We now ask which of 15 crystals of two elements has a volume per atom of 26.1 Å³, within 0.6 Å³. The volume per atom is calculated with PBEsol in the unnamed plane-wave code, one candidate at a time. Below, the candidates are listed with their mean atomic mass, which we know beforehand.

```
candidate   structure  mean atomic mass (u)
RbBr        CsCl type                    83
GaPt3      Cu3Au type                   164
AuBi             C2/m                   203
FeSi            P2_13                    42
Al2O3           P-3m1                    20
WC            WC type                    98
MoSe             I4mm                    87
BaF2         P6_3/mmc                    58
AgCl        rock salt                    72
BaO         CsCl type                    77
ReTe2       CdI2 type                   147
LaRe        CsCl type                   163
AlN                P1                    20
MgSi3          I4/mmm                    27
FeAs2            Pnnm                    69
```

Among crystals of two elements, a higher mean atomic mass has mostly gone together with a larger volume per atom in earlier results. This helps us decide which candidate to try next. Our starting candidate is BaF2. Its volume per atom turns out to be 16.4 Å³. That lies below the target, so we look for a higher mean atomic mass. The choice is ReTe2, whose mean atomic mass is 147 u, and the result is 22.9 Å³. A linear estimate gives a mean atomic mass of about 191 u. Among the remaining candidates, AuBi comes closest at 203 u. It gives 26.3 Å³. Since this falls within the tolerance, this crystal is the answer, found after three runs.